Density of crystals that contain selenium: search for a target value

Calculations with PBE+D3(BJ) in VASP were made, one candidate at a time, to find which of 14 crystals that contain selenium had a density of 7.04 g/cm³ within 0.10 g/cm³. Known values of the mean atomic mass for the candidates were as follows:

| candidate | mean atomic mass (u) |
|---|---|
| ZrSe3 (P2_1/m) | 82.0 |
| Cd5Te3Se2 (R3m) | 110.3 |
| SeS11 (C2) | 36.0 |
| ZrSnSe2S2 (Pm) | 72.0 |
| VSnSe2S2 (P-3m1) | 65.3 |
| NbPtSe4 (P2/m) | 100.6 |
| Mo4Te2SeS5 (Pm) | 73.2 |
| TaMo3Se4S4 (P3m1) | 76.1 |
| ZrSnSe4 (P-3m1) | 87.6 |
| ZrHf2Se6 (P-31m) | 102.4 |
| PtSnSe3S (P3m1) | 97.1 |
| ScNbPSe2 (R3m) | 65.4 |
| Mo3Se2S4 (P1) | 63.8 |
| BiSbAs2Te5Se (Cm) | 119.8 |

For crystals that contain selenium, a higher mean atomic mass had mostly gone with a higher density in earlier results, and this was used to decide which candidate to try. The first candidate was Mo3Se2S4, with a density of 5.86 g/cm³. Being too low, the result pointed to a higher mean atomic mass. ZrSnSe4 (87.6 u) was calculated next and gave 5.82 g/cm³. With ZrSnSe4, the result moved away from the target despite its mean atomic mass. The rule of thumb did not hold here, and the search went on. Being too low, the result pointed to a higher mean atomic mass. ZrHf2Se6 (102.4 u) was calculated next and gave 7.01 g/cm³. The crystal sought had been found, after three runs.